For GaIn3O6 (R3), we seek the share of In replaced by Lu giving a volume per atom of 12.02 Å³, with a tolerance of 0.02 Å³, from PBEsol calculations carried out in VASP 6.6.1. Calculations are available only at 0, 33.3, 66.7 and 100 %.

The first run, at 100 %, gives 12.18 Å³. At the extreme setting the first result was too high, which leaves settings on one side only. The next run, at 33.3 %, gave 12.06 Å³. The linear estimate from the last two runs places the target near 11 %. We run at 0 %, the closest available setting, and obtain 11.94 Å³. Between 0 % and 33.3 %, two adjacent settings, the result passes through 12.02 Å³ without either run falling within the tolerance. The search thus ends without a match. The nearest result, 12.06 Å³, belongs to 33.3 %, and interpolation places the target at about 22 %.